**Searching among crystals of 5 elements for a crystal with a chosen band gap**

Among 11 crystals of 5 elements, one with a band gap of 2.893 eV within 0.200 eV is sought. The calculations use r2SCAN in VASP, one candidate at a time. Before these calculations, all structures were relaxed with PBE. Below, each candidate is listed with its known mean atomic mass.

| candidate | structure | mean atomic mass (u) |
|---|---|---|
| MgZnCdPbTe4 | Cm | 115.0 |
| BaZrNbPbO6 | P4mm | 62.5 |
| TaNbAl2N4O2 | P1 | 41.6 |
| CrAgMoBiO8 | I-4 | 49.4 |
| Al2In2Sb2AsP | Pmm2 | 79.1 |
| SrNbCrSnO6 | F-43m | 44.7 |
| HfSiGeSnO8 | P2 | 43.8 |
| LaYAlGaO6 | R3 | 42.1 |
| CaLiLaHf3O9 | P3m1 | 57.7 |
| Ba4Nb2AlFeO12 | Amm2 | 50.5 |
| Co2NiPdSi3Ge | Pm | 55.0 |

For crystals of 5 elements, earlier results indicate that band gap mostly falls where mean atomic mass is higher. The search uses this to pick candidates.

The first candidate is TaNbAl2N4O2, with a band gap of 3.169 eV. Since the result is too high, SrNbCrSnO6 is chosen next for its higher mean atomic mass of 44.7 u, and it gives 1.640 eV. Since the result is too low, LaYAlGaO6 is chosen next for its lower mean atomic mass of 42.1 u, and it gives 5.309 eV. Since the result is above the target, HfSiGeSnO8 is chosen next for its higher mean atomic mass of 43.8 u. Its result is 2.954 eV. Here the result is within the tolerance around the target 2.893 eV, so this is the crystal sought.